The task was to identify which of 13 films with (11-20) faces has an ionisation energy of 4.5 eV within 0.1 eV. The ionisation energy was computed successively for individual candidates with PBEsol in Quantum ESPRESSO. The band gap of each candidate, known from earlier calculations, is listed in the following table.

```
candidate         crystal structure              film  band gap (eV)
Ge2SnSe2S(11-20)               P3m1             5.9 Å          0.434
KClO3(11-20)                    R3m            11.4 Å          5.246
SnPbTeS(11-20)                  R3m             6.5 Å          0.342
BeO(11-20)                 wurtzite             5.4 Å          5.885
GaAlSb2(11-20)                  R3m             8.7 Å          0.602
AlInCdO4(11-20)                 R3m             6.6 Å          1.338
Al2CS(11-20)                   P3m1             8.6 Å          1.323
Li2TaNbO6(11-20)                R-3            10.3 Å          3.150
GaTlAsP(11-20)                 P3m1             4.1 Å          1.612
Zn5SeS4(11-20)                  R3m             3.8 Å          2.878
GeSiC2(11-20)                   R3m   6.3 Å, H-capped          2.464
AlAs(11-20)                wurtzite            18.0 Å          1.387
SiC(11-20)                 wurtzite  10.8 Å, H-capped          2.635
```

Among films with (11-20) faces, a larger band gap has mostly been found together with a higher ionisation energy in earlier results, and the selection of candidates was guided accordingly.

The first candidate, GeSiC2(11-20), gives an ionisation energy of 4.9 eV. With the value above the target, the search moved to GaTlAsP(11-20), a crystal with a smaller band gap (1.612 eV), which gives 5.4 eV. Contrary to the rule of thumb, the result for GaTlAsP(11-20) moved away from the target, indicating that the band gap is not the only factor. Since the result is too high, Ge2SnSe2S(11-20), whose band gap is smaller at 0.434 eV, was calculated next, giving 4.6 eV. As this value matches the target within the tolerance, the search ends with this crystal, after three runs in total.